**Choice of biaxial strain in the (100) plane for a target volume per atom of TiPd (Pmma)**

For TiPd (Pmma), the biaxial strain in the (100) plane giving a volume per atom of 14.83 Å³ (within 0.03 Å³) is determined by LDA calculations in the unnamed plane-wave code. Results can be obtained for -1.2, 0, +1.2 and +2.4 %, but not for intermediate or other settings.

The first run, at 0 %, gives 14.65 Å³. The result so far is too low. The search continues on the side indicated by the fact that stretching a crystal usually gives it more volume, with +2.4 % giving 15.01 Å³.

A linear estimate from the last two runs gives about +1.2 %. The closest setting available is +1.2 %, which yields 14.83 Å³. This lies within the tolerance, and the search is complete.

The table lists every run above in the order carried out.

```
strain (%)  volume per atom (Å³)
0                          14.65
2.4                        15.01
1.2                        14.83
```